This brief seeks the pressure that brings the volume per atom of TaCoRhRu (Pmmm) to 13.770 Å³ within 0.030 Å³, using PBE in GPAW 26.7.0. The available settings are limited to 0, 2.5, 5 and 7.5 GPa.

At 2.5 GPa, the first result is 13.817 Å³. 7.5 GPa is chosen next because the value is too high and pressure lowers the volume per atom. It gives 13.573 Å³. The target lies between the results at 2.5 GPa and 7.5 GPa, so the next run is at 5 GPa, between them. It gives 13.692 Å³. No available setting gives 13.770 Å³ within the tolerance. The neighbouring settings 2.5 GPa and 5 GPa bracket it, and 2.5 GPa is the closer, with 13.817 Å³. On a straight line between them, the target is reached at about 3.4 GPa.